**Finding the biaxial strain in the (001) plane that gives BaMg2Pb2 (P4/nmm) a chosen volume per atom**

At what biaxial strain in the (001) plane does BaMg2Pb2 (P4/nmm) reach a volume per atom of 29.5 Å³, to within 0.1 Å³? Calculations with PBEsol in GPAW 26.7.0 answer this. We can run calculations at -0.75, 0, +0.75 and +1.5 % and at no other settings.

Starting at 0 %, the result is 29.8 Å³. The value so far is too high. Since stretching a crystal usually gives it more volume, the next run moves to −0.75 %, which gives 29.5 Å³. The result lies within the tolerance, which ends the search after two runs.